The task is to find the share of Sr replaced by Ba at which Sr2SnO4 (Cmce) has a volume per atom of 15.89 Å³, to within 0.07 Å³, using calculations with PBEsol in VASP. Only 0, 25, 50, 75 and 100 % are available as settings for the runs, and any answer must be chosen from among them.

A first run at 50 % gives a value of 15.56 Å³. That is below the target, but one point is not enough to know in which direction to move. A second run at 25 % gives 15.20 Å³.

The linear estimate based on the last two runs is about 73 %. Since 75 % is the nearest setting we have, we run there and find 15.89 Å³. This result is within the tolerance, which completes the search.

The following table gathers the runs just described, keeping the order in which they were done.

```
share replaced (%),volume per atom (Å³)
50,15.56
25,15.20
75,15.89
```